At what pressure does the mean nearest-neighbour distance of VC (rock salt) come to 2.0387 Å, to within 0.0010 Å? I looked for it with LDA, run in VASP 6.6.1. Any run would have to use one of 0, 3, 6 and 12 GPa.

At 0 GPa, the first result is 2.0495 Å. The current value is too high. The relevant fact here is that pressure usually brings the atoms closer together. Following it, the next setting is 3 GPa. That run gives 2.0437 Å. Drawing a straight line through the last two points puts the target near 5.6 GPa. The nearest setting I can use is 6 GPa. It gives 2.0381 Å. That is within the tolerance, so the search stops here.